Finding the pressure that gives TiWO5 (I4mm) a wanted mean nearest-neighbour distance

The question is which pressure gives TiWO5 (I4mm) a mean nearest-neighbour distance of 1.7933 Å, allowing a deviation of 0.0020 Å. I answer it with Quantum ESPRESSO, at the PBEsol level. Calculations can be done at 0, 4, 8, 12 and 16 GPa and at no other settings.

Beginning with 0 GPa, I get 1.8407 Å. Because pressure usually brings the atoms closer together, a value that is too high tells me which side to search. I choose 4 GPa and obtain 1.8267 Å.

Drawing a straight line through the two latest results, I expect the target at roughly 13.5 GPa. The nearest setting I can use is 12 GPa. It gives 1.8029 Å. On a straight line through the last two runs the target lies at about 15.2 GPa, so I go to 16 GPa, the nearest setting on offer. It gives 1.7935 Å. This is within the tolerance, so I stop here.

Below, in order of execution, are all the runs covered in this entry.

| pressure (GPa) | mean nearest-neighbour distance (Å) |
|---|---|
| 0 | 1.8407 |
| 4 | 1.8267 |
| 12 | 1.8029 |
| 16 | 1.7935 |